Which shear strain between [001] and [110] brings the mean nearest-neighbour distance of AlAs (zinc blende) to 2.4105 Å, within 0.0008 Å? Calculations with GFN1-xTB, done in tblite 0.8.0, settle this. The choice of setting is limited to 0, +1.5, +3 and +4.5 %.

The first run, at 0 %, gives 2.4157 Å. The value from the first run is too high. That run used an extreme setting, so only one direction is left. We take +1.5 % next. The result is 2.4101 Å.

This is within the tolerance. The search ends. Interpolating between runs, the setting for exactly 2.4105 Å is about +1.39 %.